The aim is to identify one of 11 crystals of space group R3m with a band gap of 1.273 eV, accurate to 0.070 eV, and r2SCAN+rVV10 calculations in VASP are carried out candidate by candidate. Before these calculations, all structures were relaxed using PBEsol. Listed below is the known mean atomic mass of each candidate crystal.

| candidate | mean atomic mass (u) |
|---|---|
| Ga4InSb3As2 | 90.88 |
| Al3Ga2AsP4 | 41.92 |
| Ga4InBi3P2 | 108.26 |
| AlIn3P4 | 61.92 |
| Al2AsP | 39.96 |
| Al4As3P | 45.46 |
| HfSiC2 | 57.65 |
| Sn6BiAs | 124.52 |
| TiSi2N4 | 22.87 |
| Ga5As3P2 | 63.53 |
| Cd3Hg4Se3S4 | 107.48 |

For crystals of space group R3m, earlier results show that the mean atomic mass and the band gap mostly move in opposite directions, with a higher mean atomic mass usually coinciding with a smaller band gap, and the search made use of this. The first calculation, for Cd3Hg4Se3S4, returns 0.000 eV. Since the target is undershot, the next candidate is HfSiC2, whose mean atomic mass is lower at 57.65 u, and it returns 1.527 eV. Joining the last two results by a straight line suggests a mean atomic mass near 65.94 u. The nearest remaining candidate is Ga5As3P2, with 63.53 u, for which the result is 1.313 eV. As this result meets the target within the tolerance, this crystal is the one being looked for, and the search was complete after three runs.